This search concerns AlInAs2 (P-4m2) and its minimum direct gap. The target is 1.258 eV, with a tolerance of 0.009 eV. The setting to vary is the pressure, and the runs use SCAN in VASP 6.6.1. The available settings are limited to 0, 0.5, 1 and 2 GPa.

The first setting tried is 1 GPa. The calculation gives 1.164 eV. This is too low. With one run, the right direction is unknown. The second run uses 0.5 GPa. Its result is 1.118 eV. A linear estimate from the last two runs puts the target near 2.02 GPa. The closest setting that can be used is 2 GPa. The run there gives 1.253 eV. The result lies within the tolerance. The search took three runs in total.

The table below gives each run in turn. The sequence matches the order of the work.

\begin{tabular}{lr}
\hline
pressure (GPa) & minimum direct gap (eV) \\
\hline
1 & 1.164 \\
0.5 & 1.118 \\
2 & 1.253 \\
\hline
\end{tabular}